The question here is which strain along [1-100] under uniaxial stress brings the band gap of MgCd2Se3 (P3m1) to 1.033 eV, within 0.008 eV. We answer it with PBE calculations in SIESTA. Runs are possible at 0, +1.5, +3 and +4.5 %, and at no other settings.

The first run, at +4.5 %, gives 0.923 eV. The opening run sat at one end of the range of settings, and its value was too low. With only one direction left to explore, we move to +3 %, which produces 0.983 eV. On a straight line through the last two points, the target sits at about +1.8 %. The closest setting available is +1.5 %, with a result of 1.037 eV. That is within the tolerance, so the search ends here after three runs.